The task: find which of 12 crystals of space group Pmm2 reaches a density of 7.5 g/cm³, within 0.2 g/cm³, calculating one candidate at a time with rev-vdW-DF2 in VASP. The table lists the known mean atomic mass of every candidate.

```
candidate   mean atomic mass (u)
NbW3Te8                      139
CuSnO2                        54
AlB7N8                        13
LaNbPb2O6                     74
TiTaMo2Te8                   120
GaB7P8                        25
ZrWMo2Se8                     92
SiPbC2                        65
Mo3SnS8                       55
GeSn3C4                       60
Zn4Se3S                       66
AlFeBi2O6                     60
```

Earlier results for crystals of space group Pmm2 show that those with a higher mean atomic mass mostly have a higher density. This guides the choice. Calculated first, LaNbPb2O6 gives 7.1 g/cm³. The value is too low, so ZrWMo2Se8 is tried next for its higher mean atomic mass of 92 u. It gives 7.1 g/cm³. That is too low, so a crystal with a higher mean atomic mass comes next: TiTaMo2Te8, with 120 u. It gives 7.6 g/cm³. Being close enough to 7.5 g/cm³, this crystal ends the search.